Searching among crystals of two elements for a prescribed Young's modulus

To identify which of 9 crystals of two elements reaches a Young's modulus of 54 GPa within 7 GPa, the Young's modulus is calculated candidate by candidate with PET-OMAD-S as implemented in UPET.

As a starting point, the volume per atom of each candidate, as determined in earlier calculations, is shown below.

```
candidate     structure  volume per atom (Å³)
LiPd3        Cu3Au type                  13.9
VAs           NiAs type                  14.7
Ta2Rh            I4/mcm                  16.6
NbMo3              R-3m                  15.8
CaAl2            I4/mmm                  21.8
InAu          NiAs type                  22.0
ZrH2             I4/mmm                   8.9
SrSn               Cmcm                  33.5
Ga2Au      antifluorite                  18.7
```

For crystals of two elements, it is known from earlier results that the Young's modulus is mostly lower where the volume per atom is larger. This relation served as a guide in the search.

1. The first crystal examined is LiPd3, and its Young's modulus is 143 GPa.
2. The value is too high, and CaAl2, having a larger volume per atom of 21.8 Å³, is therefore examined. It gives 51 GPa.

This crystal is therefore the one that was sought, and the search was concluded after two runs.